# Crystals of space group P6/mmm that contain silver: search for a set mean nearest-neighbour distance

The target was a mean nearest-neighbour distance of 2.52 Å, within 0.02 Å, among 12 crystals of space group P6/mmm that contain silver. Each candidate was calculated separately with r2SCAN in VASP. For all candidates, the mean atomic mass had been known in advance:

| candidate | mean atomic mass (u) |
|---|---|
| BaAg5 | 112.8 |
| CoCu2Ag | 73.5 |
| Ag2Bi | 141.6 |
| Ag2P | 82.2 |
| AgPt3B | 140.8 |
| YAg2 | 101.5 |
| AgBi2 | 175.3 |
| LaAg2 | 118.2 |
| Ag2Pb | 141.0 |
| AgSn2 | 115.1 |
| NaAlAg3 | 74.7 |
| Ag2Hg | 138.8 |

Among crystals of space group P6/mmm that contain silver, a higher mean atomic mass had mostly gone with a larger mean nearest-neighbour distance in earlier results, and the candidates were chosen accordingly. Calculation began with AgSn2, whose mean nearest-neighbour distance came out at 3.03 Å. The value lay above the target. CoCu2Ag, with a lower mean atomic mass of 73.5 u, was calculated next and gave 2.51 Å. The result matched the target of 2.52 Å within the tolerance, so this crystal was the one sought.